Here the aim is to adjust the biaxial strain in the (001) plane until the density of Si8Ge7C (F-43m) comes within 0.01 g/cm³ of 4.12 g/cm³. Each run is a calculation with LDA in CP2K. It should be kept in mind that runs are possible at -1, 0, +1 and +2 % and at no other settings.

Our starting point is 0 %, which gives 4.06 g/cm³. The value so far is too low. We know that stretching a crystal usually lowers its density, so the next setting to try is -1 %. It gives 4.11 g/cm³. This is within the tolerance of the target, so the search ends here after two runs.